Here we look for a crystal with a volume per atom of 24.1 Å³, within 0.8 Å³, among 12 crystals that contain cadmium. One candidate at a time is calculated with PBE using VASP 6.6.1. To guide the choice, the table below gives the known mean atomic mass for every candidate.

```
candidate           mean atomic mass (u)
Be3Cd2S (P6/mmm)                      47
ZnCd2S3 (P1)                          64
CdH6 (P4mm)                           17
CdTe (zinc blende)                   120
BaCd3Se4 (R-3m)                       99
Cd2Te (I4/mmm)                       117
BeCdCu3 (P6/mmm)                      62
MgCd3Se3 (P6/mmm)                     85
CdHg3Se4 (P-43m)                     129
CdTe3 (I4/mmm)                       124
HgCdSe2 (P-4m2)                      118
CdHg2S3 (R-3m)                       102
```

Here a trend helps: among crystals that contain cadmium, a higher mean atomic mass mostly goes with a larger volume per atom, according to earlier results. This guides which candidate to try next.

1. As a first try, Cd2Te gives 31.3 Å³.
2. The value lies above the target. A crystal with a lower mean atomic mass is therefore next: BaCd3Se4, whose mean atomic mass is 99 u. It gives 25.5 Å³.
3. Because the result is too high, we choose MgCd3Se3, whose mean atomic mass of 85 u is lower. Its result is 47.9 Å³.
4. The result for MgCd3Se3 moved away from the target, against the rule of thumb. So mean atomic mass is not all that counts, and the search continues. Because the result is too high, we choose CdH6, whose mean atomic mass of 17 u is lower. Its result is 7.1 Å³.
5. Next, we draw a straight line through the last two results. It meets the target near a mean atomic mass of 45 u, so we take Be3Cd2S, the closest remaining candidate at 47 u, and get 16.2 Å³.
6. Using a straight line through the two latest results, the estimate is a mean atomic mass of about 73 u. Of the candidates left, ZnCd2S3 (64 u) is closest, and its result is 24.1 Å³.

That value is close enough to the target of 24.1 Å³, and this crystal is the one the search was after. It took six runs.